The aim is to find the shear strain between [001] and [110] at which Ta (bcc) has a mean nearest-neighbour distance of 2.8314 Å, to within 0.0020 Å. Calculations were performed with BEEF-vdW using VASP 6.6.1. Results exist for the settings 0, +1.12, +2.25 and +3.38 % only. Intermediate settings were not computed.

The run at 0 %, the first of the series, gives 2.8781 Å.

A value that is too high at the outermost setting leaves only one direction open. This was the outcome of the first run, and the search continued with +2.25 %, which gave 2.8476 Å.

On a straight line through the last two results, the target lies at approximately +3.4 %. At +3.38 %, the closest available setting, the value is 2.8323 Å.

This value lies within the tolerance of the target, and the search stops after three runs.